The aim of this experiment is to find the share of Pt replaced by Sn at which PtSe2 (CdI2 type) has a volume per atom of 19.734 Å³, with a tolerance of 0.300 Å³. The runs use PBE+D3(BJ) in VASP. The possible settings for a run are limited to 0, 33.3, 66.7 and 100 %, so the answer has to be found among these values.

The first run, at 66.7 %, gives 23.714 Å³. This is too high. One run does not show which way to move, so a second run is made at 100 %. It gives 25.576 Å³. The value moved away from the target. We therefore go to the other side, to 33.3 %, and obtain 21.550 Å³. A linear estimate from the last two points puts the target near 3 %, so the run is made at 0 %, the closest setting available, and gives 19.817 Å³. The deviation from the target is now within the tolerance. The search therefore ends after four runs.